Finding a crystal of the required volume per atom among crystals of space group I-4m2

Aim: find among 15 crystals of space group I-4m2 one whose volume per atom is 10.735 Å³, within 0.700 Å³. Candidates are run one by one with PBE in Quantum ESPRESSO 7.5. Known values of mean atomic mass for all candidates:

<table>
<tr><th>candidate</th><th>mean atomic mass (u)</th></tr>
<tr><td>BaCoNiAs2</td><td>80.96</td></tr>
<tr><td>ScNbSi2O8</td><td>26.84</td></tr>
<tr><td>LuYV2O8</td><td>41.15</td></tr>
<tr><td>TiFePdSi2</td><td>53.26</td></tr>
<tr><td>AlB2N3</td><td>15.10</td></tr>
<tr><td>Ti4SeC</td><td>47.07</td></tr>
<tr><td>In3Sb2N</td><td>100.33</td></tr>
<tr><td>Al3As2N</td><td>40.80</td></tr>
<tr><td>CdHg4S5</td><td>107.51</td></tr>
<tr><td>Si5Sn</td><td>43.19</td></tr>
<tr><td>Zn3Te2S</td><td>80.57</td></tr>
<tr><td>ZrMnOsW</td><td>130.06</td></tr>
<tr><td>MnS</td><td>43.50</td></tr>
<tr><td>Sc2GeTe4</td><td>96.13</td></tr>
<tr><td>Ge2Pb3C</td><td>129.81</td></tr>
</table>

Among crystals of space group I-4m2, a higher mean atomic mass has mostly gone with a larger volume per atom in earlier results. The search uses this as a guide.

Starting with Zn3Te2S: 26.132 Å³. As the result is above the target, the next candidate should have a lower mean atomic mass. AlB2N3, at 15.10 u, comes out at 7.394 Å³. By a linear estimate the target sits at a mean atomic mass of about 26.77 u, so the next candidate is ScNbSi2O8, with 26.84 u, the nearest of those left. Result: 10.609 Å³. ScNbSi2O8 meets the target with 10.609 Å³, after three runs in all.